This memo sets out a search for the strain along [0001] under uniaxial stress giving Zr2InC (P6_3/mmc) a mean nearest-neighbour distance of 2.5173 Å within 0.0008 Å, using r2SCAN calculations in VASP. Only the settings -3, -2, -1 and 0 % are available for calculation.

The initial run was made at −2 % and gave 2.5120 Å.

The value so far is too low. Since stretching a crystal usually moves its atoms apart, the next setting is −1 %, on the side this indicates. It gives 2.5175 Å.

That is within tolerance. The required setting is −1 %, giving 2.5175 Å against a target of 2.5173 Å, found in two runs.

Interpolation between the runs suggests that 2.5173 Å exactly corresponds to about −1.04 %.